The question here is what biaxial strain in the (11-20) plane brings the density of GeSn (P-6m2) to 5.06 g/cm³, to within 0.01 g/cm³. Calculations with PET-OMat-S in UPET 0.3.1 answer it. The runs are limited to the following settings: 0, +1, +2 and +3 %.

The first calculation, at 0 %, gives 5.29 g/cm³. Stretching a crystal usually lowers its density. Given that the value is too high, +2 % is the sensible next setting, and it gives 5.13 g/cm³. A linear estimate gives about +2.9 %. The closest available setting is +3 %, with 5.05 g/cm³. That is within the tolerance, so the search stops here.